Among 14 crystals of space group P3m1, we look for one whose effective electron mass is 0.18 mₑ, to within 0.02 mₑ. Each candidate is calculated separately with PBE, using the unnamed code. For reference, we list the minimum direct gap of each candidate. These values come from earlier calculations.

```
candidate     minimum direct gap (eV)
Si5GeC6                         3.111
ZnBe2Cd3Se5S                    0.701
Al2Ga3InN6                      1.034
YScAlN3                         1.533
MgZn2Ge3O6                      0.478
LaY2AlO6                        3.089
ZnS                             2.029
InBN2                           0.338
Ga5In3N8                        0.313
Mg3Cd3Se5S                      1.130
Ga5InN6                         0.706
AlGa3In2P6                      0.666
Cd4Pb2TeS5                      1.078
LaLuY2O6                        4.139
```

Among crystals of space group P3m1, a larger minimum direct gap has mostly gone together with a larger effective electron mass in earlier results. This helps us decide which candidate to try next.

We start the search with Cd4Pb2TeS5 and obtain 0.26 mₑ. We are above the target, and a crystal with a smaller minimum direct gap comes next: ZnBe2Cd3Se5S, at 0.701 eV. Its result is 0.12 mₑ. From a linear estimate based on the last two runs, the target should lie at a minimum direct gap near 0.863 eV. The closest candidate left is Ga5InN6, with 0.706 eV. Its result is 0.12 mₑ. That lies below the target, so we look for a larger minimum direct gap. The choice is Al2Ga3InN6, whose minimum direct gap is 1.034 eV, and the result is 0.18 mₑ. The result lies within the tolerance, which makes this the crystal sought. No further candidates need to be checked.